**Screening of crystals of space group Fm-3m that contain oxygen for a wanted volume per atom**

Which of 10 crystals of space group Fm-3m that contain oxygen has a volume per atom of 12.352 Å³, within 0.100 Å³, is determined with PBE in VASP, the volume per atom being calculated for one candidate at a time. Each candidate is listed below with its mean atomic mass, known in advance.

```
candidate  mean atomic mass (u)
K2TaNbO6                  44.80
Ca6SnPbO2                 59.84
AlPb2BiO6                 74.64
Mg2HfTiO6                 37.10
LiOsSi2O6                 34.93
LiOsGe2O6                 43.84
Sr2TiPbO6                 52.63
Na2TaNbO6                 41.58
Sr2TaAlO6                 47.92
Li2TaNbO6                 38.37
```

Among crystals of space group Fm-3m that contain oxygen, a larger volume per atom is mostly seen where the mean atomic mass is higher, according to earlier results. This guides the selection.

The search starts with Na2TaNbO6, giving 12.581 Å³.

The value lies above the target. The next candidate, Li2TaNbO6, has a lower mean atomic mass (38.37 u) and yields 12.394 Å³.

This crystal is therefore the one sought, and the search is ended.